On the thickness of a film with (100) faces required for a given work function of ZrHfC (Pmn2_1)

For ZrHfC (Pmn2_1), the thickness of a film with (100) faces is sought at which the work function comes to 3.575 eV, within 0.010 eV. Each run is a calculation with LDA in VASP. The set of settings at which calculations were possible is limited to 5, 6.6, 8.3 and 10 Å.

The starting point is 6.6 Å, for which the calculation returns 3.409 eV.

This falls below the target. A second calculation, at 8.3 Å, is needed to determine the direction of change, and it gives 3.386 eV.

As the last step led away from the target, the next setting, 5 Å, is chosen on the other side. It gives 3.570 eV.

This lies within the tolerance around the target of 3.575 eV, and the search ends after three runs.